Searching over the strain along [11-20] under uniaxial stress for a wanted mean nearest-neighbour distance of AlGaPN (P3m1)

This search concerns AlGaPN (P3m1). We want its mean nearest-neighbour distance to come to 2.027 Å, within 0.001 Å, by choosing the strain along [11-20] under uniaxial stress. Each setting is calculated with PBEsol in Quantum ESPRESSO. Settings in between cannot be run. The allowed settings are -3, -2, -1 and 0 %.

We begin with 0 %. This gives 2.034 Å. So far the result is too high. Since stretching a crystal usually moves its atoms apart, we move to −1 %. The result is 2.030 Å.

By a straight line through the last two points, the target lies at about −1.7 %. We run at −2 %, the nearest setting. This gives 2.027 Å. This result matches 2.027 Å within the tolerance. So the search is complete.